This search asks which of 12 point defects in crystals that contain nitrogen has a change in volume per atom of 6.04 % to within 0.20 %. Candidates are calculated one by one with PBEsol, using VASP 6.6.1.

For each candidate the distance to the site's neighbours is already known from earlier calculations:

```
candidate  crystal structure                      defect  mean distance to neighbours (Å)
Al2GaInN4                 Pm  Ge-doped, cell of 32 atoms                            1.887
GaN                 wurtzite   C-doped, cell of 36 atoms                            1.952
AlGa3PN3                P3m1                    16.7% Si                            1.978
Zr3N2                   R-3c                    16.7% Pb                            2.683
Ti8CN3                  Cmmm   S-doped, cell of 24 atoms                            2.249
Y2Sc3N5                 Immm                       10% C                            2.342
B4PN3                     Cm   O-doped, cell of 40 atoms                            1.504
BaSi6N8                 Imm2                     6.25% C                            1.770
AlGa2AsN2               P3m1   O-doped, cell of 24 atoms                            2.109
Zr2TiN3                P-3m1  Hf-doped, cell of 24 atoms                            2.202
Al5InN6                   Cm  Ga-doped, cell of 24 atoms                            1.978
Hf2Ti2CN3             P4/mmm   S-doped, cell of 32 atoms                            2.395
```

In earlier results for point defects in crystals that contain nitrogen, a larger distance to the site's neighbours usually came with a larger change in volume per atom. The search makes use of this.

Our first choice is S-doped Hf2Ti2CN3, with a result of 2.93 %.

That falls short. A crystal with a larger distance to the site's neighbours is next, namely Zr3N2 with 16.7% Pb at 2.683 Å, giving 6.03 %.

This is the crystal we were after, which ends the search after two runs.